Using UPET at the PET-MAD-S 1.6+D3(BJ) level, we searched for the biaxial strain in the (11-20) plane giving MgS (P6_3mc) a mean nearest-neighbour distance of 2.4238 Å, within 0.0010 Å. The settings open to us are limited to -2.25, -1.5, -0.75 and 0 %.

Starting at −0.75 %, we obtain 2.4306 Å. Because stretching a crystal usually moves its atoms apart, a result that is too high calls for a move towards −1.5 %. That run gives 2.4243 Å. That meets the tolerance, and the search finishes after two runs.